Using Quantum ESPRESSO and PBEsol, we sought the biaxial strain in the (0001) plane at which the volume per atom of Ge7Sn (P3m1) comes to 24.7 Å³, with a tolerance of 0.1 Å³. Runs are available only at 0, +1, +2 and +3 %.

A first calculation at 0 % yields 24.3 Å³. The value so far is too low. Since stretching a crystal usually gives it more volume, the next setting is +1 %, which gives 24.6 Å³. The target, 24.7 Å³, is met within tolerance, and the search ends.